## Crystals that contain aluminium: selection by minimum direct gap

Sought: a crystal, out of 10 crystals that contain aluminium, whose minimum direct gap is within 0.10 eV of 1.24 eV. Method: mBEEF. Program: VASP 6.6.1. One candidate per run. Values of the mean nearest-neighbour distance from earlier calculations are given for each candidate in the table below.

```
candidate          mean nearest-neighbour distance (Å)
LaYAl2O6 (P4/mmm)                               2.0101
Al2HgTe4 (P-42m)                                2.6703
GaAlAs2 (I-42d)                                 2.4577
MgHfAl2O6 (R3)                                  1.8986
LiAlS2 (P6_3/mmc)                               2.2716
GaAlP2 (I-42d)                                  2.3660
ScAlIn2N4 (P2/m)                                2.1898
HfAlIrRu (F-43m)                                2.6815
Al2Ru (Fddd)                                    2.5569
ZnAlSbS (R3m)                                   2.4221
```

The selection uses a trend seen in earlier results for crystals that contain aluminium: a larger mean nearest-neighbour distance mostly comes with a smaller minimum direct gap.

Al2HgTe4 is taken first. Result: 1.10 eV. This is too low, so a crystal with a smaller mean nearest-neighbour distance is next: Al2Ru, with a mean nearest-neighbour distance of 2.5569 Å. It gives 1.25 eV. This is within the tolerance of the target, so this crystal is the one sought.